## Locating a required band gap among crystals that contain phosphorus

Problem: 11 crystals that contain phosphorus are candidates for a band gap of 2.04 eV, within 0.08 eV. We calculate them one by one with PBEsol in VASP 6.6.1. The table below lists the mean atomic mass of each candidate, known in advance.

| candidate | structure | mean atomic mass (u) |
|---|---|---|
| AlIn3P4 | I-42m | 61.92 |
| BaCu2AsP | P4mm | 74.06 |
| MnP2O6 | P-31m | 23.65 |
| AlP | wurtzite | 28.98 |
| Zn3Si2GeP6 | C2 | 42.57 |
| TaVP2O10 | Cm | 32.42 |
| Cs2PO3F | Pnma | 51.97 |
| Al2SbP | R-3m | 51.67 |
| Al8SbAs4PN2 | Fmm2 | 43.52 |
| GaIn5SbP5 | P3m1 | 76.70 |
| TaNbP2 | Fmm2 | 83.95 |

Guide: in earlier results for crystals that contain phosphorus, the band gap is mostly smaller where the mean atomic mass is higher.

Calculating TaNbP2 first yields a band gap of 0.00 eV.

To bring the value up, we choose a lower mean atomic mass. Al2SbP has 51.67 u and gives 0.00 eV.

This is too low, so a crystal with a lower mean atomic mass comes next: MnP2O6, with a mean atomic mass of 23.65 u. It gives 2.03 eV.

This crystal meets the tolerance and ends the search.